### The band gap of crystals that contain cadmium and the search for a target value

Among 15 crystals that contain cadmium, which one has a band gap of 1.69 eV to within 0.07 eV? We calculate the band gap with optB88-vdW in VASP, taking one candidate at a time. The geometries entering these calculations come from an earlier relaxation with PBE. As a guide, the following table lists the known mean atomic mass of each candidate.

| candidate | structure | mean atomic mass (u) |
|---|---|---|
| CdSe | zinc blende | 95.7 |
| Al2CdTe4 | I-4 | 96.7 |
| CdPb3TeSe3 | Cm | 137.3 |
| Rb2HfCdSe4 | P-6m2 | 97.2 |
| ZrHfCd2O6 | P4/mmm | 59.1 |
| Be2CdHgSe4 | P3m1 | 80.9 |
| KScCd2F8 | Cm | 38.4 |
| Ga2CdTe4 | I-4 | 108.9 |
| CdSiO3 | Pmn2_1 | 37.7 |
| MgZn2Cd2Te5 | R3m | 101.8 |
| MnCrCd2Pt2 | Cm | 120.3 |
| Zn5CdSe3S3 | P3m1 | 64.4 |
| Be2CdHgTe4 | P3m1 | 105.2 |
| ZnCd2S3 | I-4m2 | 64.4 |
| VCrCd2Pt2 | Cm | 119.7 |

To guide the choice, we rely on earlier results for crystals that contain cadmium: in these, a higher mean atomic mass is mostly found together with a smaller band gap.

The search opens with ZrHfCd2O6, which gives 0.00 eV. Since the value is too low, we choose CdSiO3, which has a lower mean atomic mass of 37.7 u. The calculation yields 1.74 eV. The result agrees with the target within the tolerance, so the search ends with this crystal.